# Searching crystals of space group P4/mmm for a wanted shear modulus

Which of these 13 crystals of space group P4/mmm has a shear modulus of 49.9 GPa, within 3.0 GPa? The shear modulus is calculated with PBE in the unnamed code, one candidate at a time.

Earlier calculations have already provided the mean nearest-neighbour distance for all candidates. They are:

```
candidate,mean nearest-neighbour distance (Å)
MgIn3,3.231
HfTiPb2O6,2.160
Ca3PbF8,2.419
KTa2AgO6,2.167
ScTaCo2,2.658
BaEuO2,2.673
Ba2MnHgS4,2.581
TiNbC2,2.200
Ba2GaSbO6,2.166
MnCdTe2,2.982
ZnCdO2,2.287
Li2MgAg,2.900
AlInPt5,2.615
```

Among crystals of space group P4/mmm, a larger mean nearest-neighbour distance has mostly gone with a lower shear modulus in earlier results, and the search uses that as a guide. First up is Ba2MnHgS4. Its shear modulus comes out at 10.9 GPa. Too low. We move to a smaller mean nearest-neighbour distance and try Ca3PbF8 (2.419 Å), which gives 32.3 GPa. From the last two results, a straight line suggests a mean nearest-neighbour distance of roughly 2.286 Å. We try ZnCdO2 (2.287 Å), the nearest remaining, and get 49.0 GPa. So this is the crystal we were looking for.